Finding the pressure that gives WMoO6 (P4/mmm) the wanted volume per atom

This search looks for the pressure that gives WMoO6 (P4/mmm) a volume per atom of 13.30 Å³, within 0.02 Å³. All runs use PBEsol in VASP 6.6.1. Runs can only be done at the following settings: 0, 2.5, 5 and 7.5 GPa.

The first result, at 0 GPa, is 13.71 Å³. So far the result is too high. The physics helps here: pressure lowers the volume per atom. Following that, we go to 2.5 GPa, which gives 13.57 Å³. A linear estimate from the last two runs gives about 7.3 GPa. The nearest setting we can use is 7.5 GPa, and it gives 13.31 Å³. The target of 13.30 Å³ is met within the tolerance, and the search ends here.